# How the biaxial strain in the (111) plane sets the minimum direct gap of SrH2 (fluorite)

To find the biaxial strain in the (111) plane for which the minimum direct gap of SrH2 (fluorite) equals 3.20 eV within 0.01 eV, we run a series of rSCAN calculations in GPAW. Runs are only possible at the following settings: -2.4, -1.2, 0, +1.2 and +2.4 %.

At 0 %, the starting point, the result is 3.23 eV. This is too high, and a single run does not show which way to go, so a second run follows at +1.2 %. It gives 3.27 eV.

A straight line through the last two runs reaches the target at about -0.9 %. The nearest available setting is -1.2 %, which gives 3.20 eV. With the result inside the tolerance around the target of 3.20 eV, the search is complete.